### A crystal with a given density among crystals that contain tin

Among 15 crystals that contain tin, we look for one with a density of 6.94 g/cm³, to within 0.20 g/cm³. Candidates are calculated one after another with PBE+D3(BJ) in VASP.

The mean atomic mass of each candidate is already known and is listed below.

```
candidate,structure,mean atomic mass (u)
NbVSn2Te8,P2/m,116.84
PtSnTe4,P-3m1,137.36
Mo3SnS8,Imm2,55.25
MgSnN2,P3m1,42.76
SnTeS,R3m,92.79
Sn4Se7S,P3m1,88.31
CaHg2SnO5,P3m1,71.11
HfSn2Se6,C2/m,98.86
Hf2TiSnS8,Cm,65.00
ZrTiSn2Te8,P2/m,116.44
V2Sn2SeS7,P3m1,53.56
TaSnSe4,C2/m,102.59
Sn3Te4Se2,P3m1,113.83
SnPN3,Amm2,38.34
Mo2Sn2TeSe7,Pm,92.48
```

For crystals that contain tin, earlier results link mean atomic mass and density: where the mean atomic mass is higher, the density is mostly higher. This trend guides the choice.

Starting with SnPN3, the density comes out as 4.61 g/cm³.

The result is too low. With a higher mean atomic mass of 92.79 u, SnTeS is next and gives 6.11 g/cm³.

The linear estimate from the last two results places the target near a mean atomic mass of 122.92 u. The closest candidate left is NbVSn2Te8 (116.84 u), which yields 6.96 g/cm³.

That meets the tolerance. The search ends here after three runs.